A worked search through crystals of space group C2 for a given formation energy

Among 14 crystals of space group C2, the one with a formation energy of −1.45 eV/atom is to be found, to within 0.08 eV/atom. The candidates are calculated one at a time in VASP with PBEsol.

The following table lists the mean atomic mass of each candidate, which is already known.

| candidate | mean atomic mass (u) |
|---|---|
| Mg2Cd2Te3Se | 91.9 |
| TiMoN2 | 43.0 |
| W2Mo4Si3 | 92.9 |
| YAlN2 | 36.0 |
| KInP2O7 | 29.8 |
| HfSi2Ge3N8 | 40.3 |
| Fe2Cu2Te3S | 81.7 |
| Al3InCu2Au2Te8 | 108.6 |
| CrSiPb | 95.8 |
| K2BiSbO4 | 59.1 |
| Al2GaIn3Sb4As2 | 92.1 |
| YSc6GaN8 | 33.8 |
| MgBe3Ge4P8 | 36.9 |
| Zn4Ge2SnPbAs8 | 83.3 |

For crystals of space group C2, the mean atomic mass and the formation energy have mostly risen together in earlier results: a higher mean atomic mass went with a higher formation energy. The next candidate is chosen on this basis.

The calculation is first made for CrSiPb, giving 0.32 eV/atom.

This result is too high, so a crystal with a lower mean atomic mass is chosen next: YAlN2, whose mean atomic mass is 36.0 u. It gives −1.42 eV/atom.

The crystal that was sought has thus been found.